Finding the biaxial strain in the (001) plane at which Mn3Co3Sn2 (P-4m2) has a desired net spin moment per atom

Calculations with WC in FLEUR were used to locate the biaxial strain in the (001) plane at which the net spin moment per atom of Mn3Co3Sn2 (P-4m2) came to 1.441 μB, within 0.005 μB. Prior to these calculations, the structures were relaxed with PBEsol. Only the settings -2.4, -1.6, -0.8 and 0 % were available for the calculations.

The first run, at 0 %, gave 1.491 μB. With the first result too high at an end of the available range, all remaining candidates lay on a single side. −0.8 % was tried next and gave 1.469 μB. A linear estimate from the last two runs placed the target near −1.82 %. The run at −1.6 %, the closest available setting, yielded 1.439 μB. This result, 1.439 μB at −1.6 %, satisfied the target of 1.441 μB, and the search ended after three runs.